## Tuning the density of B2AsN (P-4m2) by strain along [110] under uniaxial stress

This page records a search for the strain along [110] under uniaxial stress that brings the density of B2AsN (P-4m2) to 4.87 g/cm³ (tolerance 0.01 g/cm³), using GFN1-xTB as implemented in tblite 0.8.0. Runs can be carried out at -3, -1.5, 0, +1.5 and +3 % and at no other settings.

A first calculation at +1.5 % gives a value of 4.76 g/cm³. So far the value is too low. It is known that stretching a crystal usually lowers its density. The search therefore continues with 0 %, and the result is 4.80 g/cm³.

From a linear estimate based on the last two runs, about −2.6 % is expected to give the target. The calculation is therefore run at −3 % and returns 4.87 g/cm³. As this lies within the tolerance around the target value, 4.87 g/cm³, the search stops here after three runs.